## Looking among crystals that contain cobalt for one with a given density

Among 11 crystals that contain cobalt, I looked for one with a density of 10.78 g/cm³ (within 0.20 g/cm³), calculating the candidates one after another with SevenNet-l3i5 in SevenNet. The mean atomic mass is already known for every candidate and is listed below.

\begin{tabular}{lrr}
\hline
candidate & structure & mean atomic mass (u) \\
\hline
DyFeCo4 & P-6m2 & 75.7 \\
InCoO3 & cubic perovskite & 44.4 \\
Co2NiSe4 & C2/m & 70.3 \\
CoRu2Sn & P4/mmm & 94.9 \\
NbMnCo3Cu3 & P-4m2 & 64.4 \\
VCo2MoSi2 & P-4m2 & 53.5 \\
Lu2Zn4CoPb4 & Pmm2 & 136.3 \\
AlCoAg & half-Heusler & 64.6 \\
MnCo2WP2 & Pmn2\_1 & 69.8 \\
FeCoNi2B2 & Fmm2 & 42.3 \\
Co3Cu3Sn2 & Amm2 & 75.6 \\
\hline
\end{tabular}

Since earlier results for crystals that contain cobalt show that a higher mean atomic mass mostly comes with a higher density, that relation is used to decide which candidate to try.

For the first candidate, FeCoNi2B2, the calculated density is 7.95 g/cm³. That is too low, so the next candidate should have a mean atomic mass that is higher: CoRu2Sn, with 94.9 u. It gives 10.65 g/cm³. Since this meets the target value 10.78 g/cm³, the search is finished.